### Finding a set minimum optical phonon frequency among crystals of the Cu3Au type

Search over 11 crystals of the Cu3Au type for a minimum optical phonon frequency of 39.6 cm⁻¹, within 4.0 cm⁻¹. Method: PBE. Program: Quantum ESPRESSO 7.5. One candidate per run. Known volume per atom, taken from earlier calculations, per candidate:

```
candidate  volume per atom (Å³)
La3In                    32.795
TaIr3                    15.075
NaPb3                    30.232
VZn3                     13.922
Ag3Pt                    17.099
ZnAu3                    17.125
FeNi3                    11.149
FePt3                    14.969
TiPt3                    15.372
VPd3                     14.813
AgMo3                    15.946
```

For crystals of the Cu3Au type, earlier results indicate that the minimum optical phonon frequency is mostly lower where the volume per atom is larger. The search uses this to decide which candidate to try.

Run 1 is VZn3. Its minimum optical phonon frequency comes out as 150.4 cm⁻¹. This is too high. The next candidate is NaPb3, whose volume per atom is larger, at 30.232 Å³. It gives 46.2 cm⁻¹. A straight line through the last two points meets the target near a volume per atom of 31.265 Å³. Among those left, La3In is nearest with 32.795 Å³. Its result is 42.3 cm⁻¹. This is the crystal searched for. The search ends.